Using UPET 0.3.1 with PET-MAD-S 1.6, runs at several settings were made to find the pressure at which the mean nearest-neighbour distance of Ge5SnN8 (R-3m) is 1.939 Å, within 0.001 Å. Only the settings 0, 2, 4 and 8 GPa were available for the runs.

At 0 GPa, the first calculation gives 1.941 Å.

It is known that pressure usually brings the atoms closer together. As the current value was too high, this pointed towards 2 GPa, and that run returned 1.935 Å.

Neither 0 GPa nor 2 GPa meets the tolerance, although the target of 1.939 Å lies between their results and the two settings are neighbours. The closest result is 1.941 Å, from 0 GPa. Drawing a straight line between both results gives about 0.7 GPa for the target.